**BaCu2PBr (I4mm): finding the right biaxial strain in the (001) plane for a target density**

What biaxial strain in the (001) plane puts the density of BaCu2PBr (I4mm) at 4.80 g/cm³? Within 0.01 g/cm³ is good enough. We try settings one by one with PBE in VASP 6.6.1. The choices are 0, +1, +2 and +3 %. Those are the only settings we can run.

First run: +1 %. Result: 4.93 g/cm³.

Our value is too high. Because stretching a crystal usually lowers its density, the next step is +3 %. It gives 4.80 g/cm³. That is within the tolerance. We stop here.